### Locating the share of N replaced by O at which Y2Sc3N5 (R-3m) reaches a set density of states near the Fermi level

We want the share of N replaced by O at which Y2Sc3N5 (R-3m) has a density of states near the Fermi level of 0.16 states/eV per atom, to within 0.01 states/eV per atom. The runs use PBEsol in CP2K. The available settings are 0, 2.86, 5 and 20 %. There are no runs at any other setting.

The first run is at 5 % and gives 0.06 states/eV per atom.

0 % next, since the result is too low and a single run shows no direction. It gives 0.04 states/eV per atom.

Moving that way made it worse, so 20 % next, on the other side. Result: 0.16 states/eV per atom.

Inside the tolerance. The search finishes after three runs.

The table below repeats each run from the text above, in chronological order.

| share replaced (%) | DOS within 0.4 eV of the Fermi level (states/eV per atom) |
|---|---|
| 5 | 0.06 |
| 0 | 0.04 |
| 20 | 0.16 |